# Tuning the mean nearest-neighbour distance of Ga7InSe7S (P3m1) by biaxial strain in the (0001) plane

This search seeks the biaxial strain in the (0001) plane for which Ga7InSe7S (P3m1) has a mean nearest-neighbour distance of 2.492 Å, with a tolerance of 0.001 Å. Each run is a rev-vdW-DF2 calculation performed in VASP. Within this study, a crystal can be evaluated at 0, +1, +2 and +3 % only.

A first calculation is made at 0 % and returns 2.484 Å. The result up to this point is too low. Given that stretching a crystal usually moves its atoms apart, the setting +2 % is examined next. It gives 2.500 Å.

Drawing a straight line through the two most recent points, one expects the target at roughly +1.0 %. The run at +1 %, the nearest available setting, gives 2.492 Å. The target of 2.492 Å is thereby met within the tolerance, and the search stops here.